# Searching crystals that contain copper for a target longitudinal speed of sound

Using MACE-MPA-0 in MACE, we work through 10 crystals that contain copper, one at a time, in search of a longitudinal speed of sound of 5.977 km/s within 0.080 km/s. The table below collects the mean nearest-neighbour distance of every candidate from earlier calculations.

| candidate | structure | mean nearest-neighbour distance (Å) |
|---|---|---|
| NbCu5 | R-3c | 2.595 |
| CoCuW6 | Pm-3 | 2.499 |
| CoCu | P4/nmm | 2.473 |
| MnCu3 | Pmmm | 2.581 |
| CuBiO3 | R-3c | 1.943 |
| Mn3CuAu2Sn2 | Amm2 | 2.783 |
| Al8CoNiCu4Pt2 | Fmm2 | 2.538 |
| Cu6BiSbTe8 | Amm2 | 2.627 |
| Mn2In8CuAg | P422 | 2.823 |
| CrCu2O4 | Imma | 1.963 |

Earlier results for crystals that contain copper show that those with a larger mean nearest-neighbour distance mostly have a lower longitudinal speed of sound. This guides the choice of candidates.

For the first candidate, Mn2In8CuAg, the calculation yields 3.209 km/s.

We continue with CrCu2O4, whose mean nearest-neighbour distance is smaller at 1.963 Å, because the last result is too low. This yields 5.954 km/s.

This crystal is the one the search looks for, so it ends here.